# Search over pressure for the target volume per atom of GaTlBi2 (P4/mmm)

This search looks for the pressure at which the volume per atom of GaTlBi2 (P4/mmm) comes to 28.6 Å³, within 0.2 Å³, using PBE in VASP. For this question, the workflow performs runs at 0, 1.5, 3 and 6 GPa and at no intermediate setting.

The first run, at 0 GPa, gives 29.6 Å³. The current result is too high, and pressure lowers the volume per atom. The next run therefore uses 3 GPa and yields 27.7 Å³.

The last two runs, joined by a straight line, point to roughly 1.6 GPa. At 1.5 GPa, the nearest available setting, the result is 28.6 Å³. This value falls within the tolerance, and the search concludes.